This memo describes a search among 11 films that contain fluorine for one with an ionisation energy of 5.48 eV, within 0.20 eV. Candidates are calculated one by one with r2SCAN in VASP 6.6.1. The geometries were taken from an earlier relaxation with PBE.

The candidates and their band gap, as obtained in earlier calculations, are listed in the table below.

| candidate | crystal structure | film | band gap (eV) |
|---|---|---|---|
| Ca2BrF3(111) | – | 13 Å, Br at the surface | 4.715 |
| Ca2ClF3(111) | – | 13 Å, Cl at the surface | 6.008 |
| BaCeO2F2(11-20) | R3m | 4.1 Å | 2.369 |
| BaZnPF(100) | P4/nmm | 8.3 Å | 1.506 |
| PbF2(001) | Pnma | 15.7 Å | 4.854 |
| CsNaF2(11-20) | R-3m | 9.5 Å | 5.285 |
| K2SiBrF5(110) | – | 12 Å, Br at the surface | 2.281 |
| LuF3(11-20) | P-3m1 | 7.7 Å | 7.492 |
| Sr3H2F4(111) | – | 10 Å, H at the surface | 4.897 |
| Rb2SnF6(10-10) | P-3m1 | 10.7 Å | 6.221 |
| CsLaNF(11-20) | R3m | 7.7 Å | 1.020 |

Earlier results for films that contain fluorine show that those with a larger band gap mostly have a higher ionisation energy. This guides the choice of the next candidate.

A first calculation, for BaZnPF(100), gives 3.93 eV. The result lies below the target, so BaCeO2F2(11-20) is taken next because of its larger band gap of 2.369 eV. It gives 5.37 eV. This is the crystal that was sought, and the search ends.